## Finding the strain along [1-100] under uniaxial stress at which MoN (P6_3/mmc) reaches a wanted density

We look for the strain along [1-100] under uniaxial stress at which MoN (P6_3/mmc) has a density of 9.268 g/cm³ (to within 0.006 g/cm³), using PBEsol in the unnamed code. Runs can be performed at 0, +0.8, +1.6 and +2.4 %, but not at any intermediate setting.

Starting at 0 %, we obtain 9.306 g/cm³. The value we have is too high, and stretching a crystal usually lowers its density. This places the next run at +0.8 %, which returns 9.267 g/cm³. That result meets the target of 9.268 g/cm³ within the tolerance, and we stop after two runs.